Electron affinity across films that contain silicon: a search for a target value

Which of 9 films that contain silicon has an electron affinity of 3.008 eV, within 0.100 eV? We calculate the electron affinity candidate by candidate with PBE+D3 in SIESTA 5.4.2. The crystal structures stem from an earlier relaxation with PBEsol.

Earlier calculations give the band gap for every candidate, as the following table shows.

| candidate | crystal structure | film | band gap (eV) |
|---|---|---|---|
| Si2GeN4(010) | P2_1/m | 4.4 Å | 0.675 |
| SiGeO4(001) | P-42_1m | 5.6 Å | 2.726 |
| SiO2(010) | Cc | 4.4 Å | 5.596 |
| SiC(10-10) | wurtzite | 10.7 Å, H-capped | 2.753 |
| SiGeSn(100) | Imm2 | 8.3 Å, H-capped | 0.830 |
| MgSiN2(100) | Pna2_1 | 10.6 Å | 2.243 |
| SnSiO4(100) | P-42_1m | 8.9 Å | 1.845 |
| Mg2SiSnN4(100) | I-4 | 4.7 Å | 0.898 |
| MgSiO3(001) | C2/c | 9.8 Å | 3.071 |

Among films that contain silicon, a larger band gap has mostly gone together with a smaller electron affinity in earlier results, and the search makes use of this.

Candidate one is SiGeO4(001), which yields 5.212 eV. The result lies above the target. We move to a larger band gap and choose SiO2(010) (5.596 eV), which yields 2.724 eV. Too low. Next comes MgSiO3(001), with a smaller band gap of 3.071 eV. We obtain 2.974 eV. That is within the tolerance, so the search has found its crystal.